This search fixes the biaxial strain in the (110) plane for which CaF2 (fluorite) reaches a band gap of 7.127 eV, give or take 0.020 eV. Calculations: PBEsol, the unnamed code. The only settings we can calculate are -3, -1.5, 0, +1.5 and +3 %.

We start at 0 % and get 7.247 eV. That is too high, and one run does not show which way to go. A second run at +3 % gives 6.986 eV. Drawing a straight line through the last two points puts the target near +1.4 %. At +1.5 %, the nearest option, we obtain 7.118 eV. This meets the target of 7.127 eV, so no further runs are needed.